Goal: an effective electron mass of 0.186 mₑ, within 0.030 mₑ, among 15 crystals that contain aluminium. One candidate per run, calculated with PBE in GPAW. Earlier calculations give the band gap of each candidate:

```
candidate           band gap (eV)
Al2SbAs (Pca2_1)            1.224
AlGaCu2Te4 (I-4)            0.530
LaScAl2O6 (P4/mmm)          1.948
AlIn2AsP2 (Cm)              0.641
AlGa3AsP3 (R3m)             1.350
Lu2Y3AlO9 (P31m)            4.298
Al4SbAs2P (Amm2)            0.722
HfAl2PbO6 (P4/mmm)          2.201
SrHfAl2O6 (P4/mmm)          2.146
LaLuAl2O6 (I-42m)           3.872
AlGa2As2P (I-4m2)           1.045
Al2InSbAs2 (I-4m2)          0.544
ScAl2BP4 (P3m1)             0.825
BaAl4PbTe8 (P422)           1.536
Sc2Al3InN6 (P1)             2.711
```

Earlier results for crystals that contain aluminium indicate that those with a larger band gap mostly have a larger effective electron mass, and the search uses this.

Al2InSbAs2 comes first and gives 0.054 mₑ.

To raise the result, Al2SbAs is tried, with a larger band gap of 1.224 eV. It gives 0.170 mₑ.

This crystal is the one sought, and the search ends.